## Tuning the minimum direct gap of InSe (C2/m) by number of layers

At which number of layers does the minimum direct gap of InSe (C2/m) come to 1.64 eV, within 0.03 eV? Calculations with PBE+D3(BJ) in GPAW are used to answer this. The available settings are limited to 1, 2, 3 and 4 layers.

At 4 layers, the first calculation gives 1.31 eV. Starting from an extreme setting gave a value that is too low. That leaves settings on one side only, and the next run, with 2 layers, gives 1.64 eV. This meets the target within the tolerance. The search ends after two runs.